Tuning the volume per atom of Cd2WMoO8 (P2) through the strain along [001] under uniaxial stress

This section searches for the strain along [001] under uniaxial stress at which Cd2WMoO8 (P2) has a volume per atom of 12.481 Å³, within 0.008 Å³. The runs use PBEsol in Quantum ESPRESSO 7.5. The data set covers -2.4, -1.2, 0, +1.2 and +2.4 % and no intermediate settings.

At -1.2 %, the starting run gives 12.387 Å³. So far the result is too low, and stretching a crystal usually gives it more volume. This points to 0 % as the next setting. It gives 12.425 Å³.

Moving the same way, only further, the next run is at +1.2 % and gives 12.463 Å³. Since the direction was right but the step too small, +2.4 % comes next, with 12.503 Å³. Between +1.2 % and +2.4 %, two neighbouring settings, the results bracket 12.481 Å³, but neither is within the tolerance. +1.2 % is the nearer of the pair and gives 12.463 Å³. Drawing a straight line between the two results suggests that the target would be reached at about +1.7 %.